## Screening crystals that contain molybdenum by maximum zone-centre phonon frequency without LO shift

Task: among 10 crystals that contain molybdenum, find one with a maximum zone-centre phonon frequency without LO shift of 621 cm⁻¹ to within 20 cm⁻¹. Candidates are calculated one after another with SevenNet-l3i5 in SevenNet. The table below gives the mean nearest-neighbour distance of each candidate, taken from earlier calculations.

| candidate | structure | mean nearest-neighbour distance (Å) |
|---|---|---|
| CoNiIrMo | Pmmm | 2.5884 |
| W2MoN3 | P-6m2 | 2.1919 |
| NbMo3 | Cmmm | 2.7165 |
| Hf3Mo3Si2C4 | P-3m1 | 2.2817 |
| TiCoAuMo | P4mm | 2.6306 |
| WMoSi4 | Cmmm | 2.6040 |
| TiMoCN | P4/mmm | 2.1377 |
| MoSiGe | F222 | 2.5706 |
| CrMoCN | P3m1 | 2.0590 |
| ReMoTeO9 | Amm2 | 1.8456 |

Earlier results for crystals that contain molybdenum show that those with a larger mean nearest-neighbour distance mostly have a lower maximum zone-centre phonon frequency without LO shift, which helps pick the next candidate.

1. Starting with CrMoCN: 856 cm⁻¹.
2. Since the value exceeds the target, the next candidate is W2MoN3, whose mean nearest-neighbour distance is larger at 2.1919 Å. Its result is 580 cm⁻¹.
3. From a straight line through the last two results, we'd want a mean nearest-neighbour distance near 2.1722 Å. TiMoCN comes nearest (2.1377 Å) and gives 612 cm⁻¹.

That matches 621 cm⁻¹ within the tolerance, so this is our crystal.